At which biaxial strain in the (001) plane does the density of Cd2SeS (I2_12_12_1) reach 5.118 g/cm³, within 0.005 g/cm³? Calculations with r2SCAN in VASP 6.6.1 answer this. Only the settings -2, -1, 0, +1 and +2 % are available for runs.

The result of the first run, at -1 %, is 5.170 g/cm³.

Here the value is too high, and stretching a crystal usually lowers its density. This points to 0 % as the next setting, which yields 5.141 g/cm³.

A linear estimate from the last two results places the target near +0.8 %, so the next run is at +1 %, the closest setting. It gives 5.117 g/cm³.

This meets the target of 5.118 g/cm³ within the tolerance, and no further runs are needed.